Goal: a minimum optical phonon frequency of 71 cm⁻¹ (tolerance 1 cm⁻¹) for La2TeO2 (I4/mmm), by adjusting the biaxial strain in the (001) plane. Method: PBE in VASP 6.6.1. Calculations can be carried out at -2, -1, 0, +1 and +2 % and at no other setting.

I started at 0 % and obtained 67 cm⁻¹.

The value is below the target. To find the direction, I tried +1 %, which gave 63 cm⁻¹.

The linear estimate from the two latest runs is -1.0 %. Taking the nearest setting, -1 %, I obtained 71 cm⁻¹.

The result lies within the tolerance of the target, so no further runs are needed.